Which of 8 crystals of space group I4mm that contain oxygen has a net spin moment per atom of 0.213 μB, within 0.010 μB? To find out, I calculated the net spin moment per atom with PBEsol in Quantum ESPRESSO 7.5 for one candidate after another.

Earlier calculations give the density of states near the Fermi level for all candidates. I list them below.

| candidate | DOS within 0.2 eV of the Fermi level (states/eV per atom) |
|---|---|
| LaScCoO4 | 0.2 |
| ScInNiO4 | 0.3 |
| BaHfCoO4 | 0.4 |
| BaHfFeO4 | 0.3 |
| SrCaVO4 | 0.3 |
| SrMnOsO4 | 0.4 |
| HfRuPb2O6 | 0.3 |
| LaScNiO4 | 0.3 |

In my earlier results for crystals of space group I4mm that contain oxygen, those with a higher density of states near the Fermi level mostly also have a larger net spin moment per atom. I used this to guide the choice, but only within crystals of space group I4mm that contain oxygen.

For the first candidate, ScInNiO4, I obtained 0.064 μB. That is too low, so I moved to a crystal with a higher density of states near the Fermi level: BaHfCoO4, at 0.4 states/eV per atom. It gave 0.208 μB. The value is close enough to 0.213 μB, so this crystal is the one I wanted, found after two runs.